Searching among sheets that contain iodine for a given electron affinity

Our search covers 9 sheets that contain iodine. The target is an electron affinity of 6.85 eV with a tolerance of 0.20 eV. Each step is one calculation with PBE+D3(BJ) in CP2K. Earlier calculations provide a useful starting point. The table lists the band gap of every candidate.

```
candidate          form  band gap (eV)
CuI            2 layers            1.8
SrIF           2 layers            4.5
LiIO4          4 layers            1.2
AsI3           2 layers            2.0
SnPbI4         3 layers            2.1
SbI3       single layer            2.2
IO3        single layer            1.7
Cd2AsI     single layer            0.4
SI2O6          2 layers            1.9
```

For sheets that contain iodine, earlier results suggest a pattern. Where the band gap is larger, the electron affinity is mostly smaller. We let this guide the search.

We begin with SrIF. Its electron affinity comes out as 2.18 eV. That is too low, so next we pick a crystal with a smaller band gap: IO3, at 1.7 eV. It gives 6.79 eV. The result lies within the tolerance, so we have found the crystal we wanted after two runs.